At what biaxial strain in the (111) plane does the density of BaSrRu2O6 (Fm-3m) reach 6.70 g/cm³, within 0.01 g/cm³? Calculations with SevenNet-0 in SevenNet answer this. The settings that can be computed are -1.5, -1, -0.5 and 0 %.

At 0 %, the first result is 6.66 g/cm³. So far the result is too low. Since stretching a crystal usually lowers its density, the search moves to -1 %. The value there is 6.73 g/cm³.

By a straight line through the last two results, the target lies at about -0.57 %. -0.5 % is the nearest setting that can be used. It gives 6.70 g/cm³. The search ends here, after three runs. The result is within the tolerance.